Calculations with LDA in GPAW are used to identify which of 9 crystals of four elements has an effective electron mass of 0.132 mₑ, within 0.030 mₑ. The candidates are treated one at a time. The calculations were performed on structures relaxed beforehand with PBEsol.

The band gap of each candidate is known from earlier calculations and is listed below.

\begin{tabular}{lr}
\hline
candidate & band gap (eV) \\
\hline
MgZn3Hg2S6 (Cm) & 0.8 \\
Ga5InAs3P3 (Cm) & 0.6 \\
ZnPb3Se2S2 (P3m1) & 0.7 \\
CaHfAl2O6 (Imm2) & 4.1 \\
ZnCd2Sn3O6 (Cm) & 1.0 \\
ZrHf2SnO8 (I-42m) & 3.6 \\
Al2Ga3InP6 (P-4m2) & 1.3 \\
ZnPbSeS (P3m1) & 0.6 \\
AlGaIn2O6 (P-6m2) & 1.8 \\
\hline
\end{tabular}

In earlier results for crystals of four elements, the band gap and the effective electron mass mostly rise together: a larger band gap goes with a larger effective electron mass. This is used to select candidates. Starting with AlGaIn2O6, the calculation gives an effective electron mass of 0.233 mₑ. This is too high, so a crystal with a smaller band gap is taken next: Al2Ga3InP6, whose band gap is 1.3 eV. It gives 0.343 mₑ. Contrary to expectation from the rule of thumb, the result for Al2Ga3InP6 moved away from the target. The band gap is thus only a partial guide, and the search goes on. With the value too high, Ga5InAs3P3 is chosen next for its smaller band gap of 0.6 eV. Its result is 0.067 mₑ. A straight line through the last two results puts the target at a band gap of about 0.8 eV. Of those left, MgZn3Hg2S6 comes nearest (0.8 eV), and it gives 0.125 mₑ. This identifies the crystal sought, after four runs.